Question: which of 10 crystals of space group C2 has a band gap of 3.479 eV, within 0.070 eV? The band gap is calculated for one candidate at a time with optB88-vdW in CP2K. Known values of the formation energy, from earlier calculations, are as follows.

```
candidate   formation energy (eV/atom)
ZrTaSi2Ge2                     -0.2984
TiVSi2Ge2                      -0.1909
SeS5                           -0.1113
Al2Cu2SeS3                     -0.9478
Li2Al2SeS3                     -1.4608
Al2Ag2SeS3                     -0.9054
Ti2Ta3NbC6                     -0.8875
ZrHfSi2Ge2                     -0.4094
AuSnAs                         -0.0200
Al2Au2SeS3                     -0.7392
```

For crystals of space group C2, earlier results link a higher formation energy to a smaller band gap in most cases. The choice of candidates follows that trend. A first calculation for Al2Au2SeS3 returns 1.425 eV. The value is below target. A lower formation energy should help, so Li2Al2SeS3 (formation energy -1.4608 eV/atom) was run next and gives 3.507 eV. This is the crystal the search was looking for, so it ends here.